This record asks which of 8 crystals of space group Cmmm has a formation energy of −0.3747 eV/atom, to within 0.0600 eV/atom. The formation energy is calculated for one candidate at a time with r2SCAN in the unnamed plane-wave code.

Previous calculations supply the volume per atom of each candidate, shown in the table that follows.

```
candidate  volume per atom (Å³)
Ti2NbMoN4                  9.97
Ti4C3O                    10.02
Ni3RuSi8                  13.44
TiMo                      15.81
Ta3NbC4                   11.14
Ge2Sn3O10                 10.93
BiPO4                     11.54
ZrTa                      20.08
```

Among crystals of space group Cmmm, a larger volume per atom has mostly gone with a higher formation energy in earlier results. The search used this as a guide.

1. The first candidate is ZrTa, with a formation energy of 0.1888 eV/atom.
2. To bring the value down, a candidate with a smaller volume per atom is needed. TiMo, whose volume per atom is 15.81 Å³, gives −0.0738 eV/atom.
3. Draw a straight line through the last two results. It reaches the target near a volume per atom of 10.92 Å³. The closest remaining candidate is Ge2Sn3O10 (10.93 Å³), and it gives −1.8124 eV/atom.
4. The value is below the target, so Ni3RuSi8 is chosen for its larger volume per atom of 13.44 Å³. Its result is −0.3660 eV/atom.

The result lies within the tolerance, which makes this the crystal being looked for.